### Elastic constant C11 of BaAlGeH (P3m1) as a function of pressure

Target for BaAlGeH (P3m1): elastic constant C11 of 172.0 GPa, tolerance 6.0 GPa. The setting varied is pressure. Calculations use PBEsol in Quantum ESPRESSO 7.5. Only 0, 2, 4 and 8 GPa are open for calculation.

Run 1: 2 GPa, result 144.9 GPa. Result too low, direction unknown. At 4 GPa: 159.7 GPa. Right direction, not far enough. Next run at 8 GPa: 188.6 GPa. Result of the search: no setting fits. The neighbours 4 GPa and 8 GPa bracket 172.0 GPa, but both lie outside the tolerance. Closest is 4 GPa with 159.7 GPa. A straight line through both results crosses 172.0 GPa at roughly 5.7 GPa.